Locating a desired density of states near the Fermi level among crystals of space group P3m1 that contain selenium

Among 11 crystals of space group P3m1 that contain selenium, we searched for one with a density of states near the Fermi level of 0.403 states/eV per atom, within 0.020 states/eV per atom, calculating the density of states near the Fermi level with PBEsol in VASP for one candidate at a time.

For each candidate, the volume per atom had been obtained in earlier calculations. These values are shown below.

```
candidate,volume per atom (Å³)
CdCu3Se2S2,19.8
ZrHfSiSe6,20.8
Mn4SeS3,22.1
In3TeSeS,25.2
Mn2CuSe2S,16.5
GaInTeSe,30.1
MnCoTeSe,16.9
Sn2SeS,26.3
CoHgSeO,16.9
ZrHfGeSe6,21.4
ZrHfSnSe6,24.4
```

The selection relied on a trend observed earlier for crystals of space group P3m1 that contain selenium: where the volume per atom was larger, the density of states near the Fermi level was mostly lower.

1. The calculation for MnCoTeSe, the first candidate, yielded 0.830 states/eV per atom.
2. This result was too high, so a crystal with a larger volume per atom was taken next: Sn2SeS, with 26.3 Å³, gave 0.127 states/eV per atom.
3. The last two results, joined by a straight line, pointed to a volume per atom of about 22.6 Å³. Among those left, Mn4SeS3 was closest at 22.1 Å³, and it gave 0.481 states/eV per atom.
4. Drawing a straight line through the last two results gave an estimated volume per atom of about 23.0 Å³. The closest remaining candidate was ZrHfSnSe6, with 24.4 Å³, which gave 0.392 states/eV per atom.

This value fell within the tolerance, so the crystal was accepted and the search was concluded.